Suppose a change in volume per atom of 1.355 % is required, within 0.200 %. Which of 11 indium-doped crystals provides it? We calculate candidates one at a time, using SevenNet 0.13.0 with SevenNet-0.

Before starting, we collect the distance to the site's neighbours of each candidate from earlier calculations in a table.

```
candidate,crystal structure,defect,mean distance to neighbours (Å)
SrCuO2,P4/mmm,"In-doped, cell of 32 atoms",2.10
GeO2,P4_2/mnm,"In-doped, cell of 24 atoms",2.12
Mg2SiO4,spinel,"In-doped, cell of 28 atoms",2.05
Nb2SnC,P6_3/mmc,"In-doped, cell of 32 atoms",3.14
PdTe,NiAs type,"In-doped, cell of 32 atoms",3.02
Ge,P4_32_12,"In-doped, cell of 24 atoms",3.00
Y2Al3SiSn,Cm,"In-doped, cell of 28 atoms",2.96
TlPbI3,Cmcm,"In-doped, cell of 30 atoms",3.28
Li5Tl2,R-3m,"In-doped, cell of 28 atoms",3.06
TiZnO3,R3c,"In-doped, cell of 40 atoms",2.20
Al3GaO6,R3,"In-doped, cell of 40 atoms",2.15
```

Since earlier results for indium-doped crystals show that a larger distance to the site's neighbours mostly comes with a smaller change in volume per atom, the distance to the site's neighbours serves as a guide.

Starting with In-doped TlPbI3, the calculation gives a change in volume per atom of 0.305 %.

To bring the value up, the next candidate has a smaller distance to the site's neighbours: In-doped Li5Tl2 (3.06 Å). It returns -0.303 %.

Against the rule of thumb, the result for In-doped Li5Tl2 moved away from the target, so distance to the site's neighbours is not all that counts. The search continues. As the value falls short of the target, the next candidate should have a smaller distance to the site's neighbours. This is In-doped Y2Al3SiSn, at 2.96 Å, which gives -0.176 %.

Too low, then. Next is In-doped TiZnO3, whose distance to the site's neighbours of 2.20 Å is smaller, and it yields 1.373 %.

Since this crystal meets the target, the search is complete after four runs.